Goal: a lattice parameter c of 4.17 Å (within 0.01 Å) for ZrTiPb2O6 (Pmm2), reached by changing the pressure. Calculations were done with PBEsol in Quantum ESPRESSO. Only the settings 0, 5, 10 and 15 GPa were available for the runs.

We started at 0 GPa, which gave 4.27 Å. Because pressure usually shortens the lattice parameters and the last result was too high, the next setting followed directly: 10 GPa. Its run gave 4.10 Å.

From a linear estimate through the last two runs, the target lay at about 5.9 GPa. We ran the nearest available setting, 5 GPa, and got 4.17 Å. With that, the target was met and the search was closed.